This section looks among 9 crystals of space group C222 for one whose bulk modulus lies within 1 GPa of 65 GPa. Each candidate was calculated in turn with GFN1-xTB in tblite. The table below lists the volume per atom of each candidate, taken from earlier calculations.

| candidate | volume per atom (Å³) |
|---|---|
| Si2Ge3Sn | 24.43 |
| Al4Ga2As4PN | 20.22 |
| Si8GeSnC10 | 11.54 |
| In3AsP2 | 27.03 |
| Al2Ga3InAs6 | 23.29 |
| Al5InP6 | 22.29 |
| In6AsP5 | 26.83 |
| Al4Ga2SbAs4P | 22.85 |
| Al3As2P | 21.51 |

The choice was guided by earlier results for crystals of space group C222, in which a larger volume per atom mostly came with a lower bulk modulus.

A first calculation for Al2Ga3InAs6 gave 51 GPa. As the result was below the target, the next candidate needed a smaller volume per atom. Al3As2P, with 21.51 Å³, gave 69 GPa. A straight line through the last two results put the target at a volume per atom of about 21.91 Å³. Of the remaining candidates, Al5InP6 came nearest (22.29 Å³) and gave 70 GPa. Contrary to the rule, Al5InP6 took the value further from the target, which shows that the volume per atom alone does not decide. To bring the value down, I chose Al4Ga2SbAs4P, whose volume per atom is larger at 22.85 Å³. Its result was 65 GPa. Its value matches the target of 65 GPa within the tolerance, so this is the crystal I was looking for.